## Tuning the maximum atomic spin moment of TiFe2BiO6 (R3) through the pressure

The maximum atomic spin moment of TiFe2BiO6 (R3) should come to 3.519 μB, within 0.006 μB. I searched for the pressure that does this, using PBE in VASP. Keep in mind that the settings are limited to 0, 3, 6, 9 and 12 GPa.

I started at 0 GPa. That gave 3.624 μB. The value from the first run was too high, and that run already used an extreme setting. So the search can only go one way. 3 GPa comes next and gives 3.593 μB. A straight line through the two latest results hits the target near 10.2 GPa. The nearest setting is 9 GPa, and there the result was 3.520 μB. So 9 GPa does it, with 3.520 μB. In total I needed three runs.